Picking one of the crystals of space group Pmmm that contain carbon by its density

Among 11 crystals of space group Pmmm that contain carbon, I looked for one with a density of 6.4 g/cm³ to within 0.2 g/cm³. The calculations were done with PET-OMat-S in UPET, one candidate at a time.

The mean atomic mass of each candidate is already known and is listed below.

```
candidate,mean atomic mass (u)
ZrTa3C4,85
Ta2NbCr3C6,57
TiTa3C4,80
Mn3In2Re3C2,98
Mg2Co3Ni3C2,43
TiTa2VC4,64
HfTa3C4,96
Lu2CoRhC2,89
ErTiC4,44
ErZrC4,51
NbCr3C4,37
```

The choice was guided by earlier results for crystals of space group Pmmm that contain carbon, where those with a higher mean atomic mass mostly had a higher density.

The first calculation, for ErZrC4, gave 8.1 g/cm³. Since the result is above the target, I moved to a lower mean atomic mass and took Mg2Co3Ni3C2 (43 u), which gave 6.5 g/cm³. That matches the target of 6.4 g/cm³ within the tolerance, so this is the crystal I was looking for. It took two runs to find it.